Solution: choosing the pressure that gives HgTe4S (Pmmn) its wanted density

Using PET-MAD-S 1.6 in UPET 0.3.1, runs at several settings of pressure are made until the density of HgTe4S (Pmmn) lies within 0.1 g/cm³ of 7.2 g/cm³. The setting must be one of 0, 1.5, 3 and 6 GPa, as no other runs are possible.

To begin, 0 GPa is tried, giving 6.4 g/cm³.

The value so far is too low. Since pressure raises the density, the next setting is 1.5 GPa, which gives 7.2 g/cm³.

Here the result meets the target of 7.2 g/cm³ within the tolerance, and the search is finished.